We want the strain along [010] under uniaxial stress at which Si3Ge3SnC (Cm) has a volume per atom of 20.23 Å³, within 0.01 Å³. To find it, runs are made with GFN1-xTB in tblite 0.8.0. A run may be requested at -1.5, -0.75, 0, +0.75 and +1.5 %, but not at any other setting.

At 0 %, the starting point, the result is 20.17 Å³.

The current value is too low. It is known that stretching a crystal usually gives it more volume, so the appropriate next step is +0.75 %, for which the value is 20.23 Å³.

That is close enough to the target to count, and the search ends here.